Using PBE in FLEUR, calculate the Fermi velocity of 8 crystals of space group Pmmm one by one until one comes to 5.67 ×10⁵ m/s within 0.09 ×10⁵ m/s. Before these runs the structures were relaxed with a different method, r2SCAN.

The table gives the mean atomic mass of every candidate, already known before the search.

```
candidate	mean atomic mass (u)
ZrTaSi2	82
ZrTiSi2	49
Ti2SiGe	49
ZrNbSi2	60
Zr2SiGe	71
ZrHfSi2	81
W2SiGe	117
Ta2SiGe	116
```

Within crystals of space group Pmmm, earlier results suggest that a higher mean atomic mass mostly means a higher Fermi velocity. Candidates picked with that in mind. Began with W2SiGe and got 6.33 ×10⁵ m/s. The value is too high, so the next pick has a lower mean atomic mass. Ta2SiGe, with 116 u, gives 7.52 ×10⁵ m/s. Against the rule of thumb, Ta2SiGe ends up further from the target. Evidently the mean atomic mass alone does not decide it. Continuing the search. Since the last result is too high, tried ZrHfSi2 (a lower mean atomic mass, 81 u) and got 4.07 ×10⁵ m/s. The value is too low, so the next pick has a higher mean atomic mass. ZrTaSi2, with 82 u, gives 5.71 ×10⁵ m/s. This is the crystal sought (target 5.67 ×10⁵ m/s). Search stopped after four runs.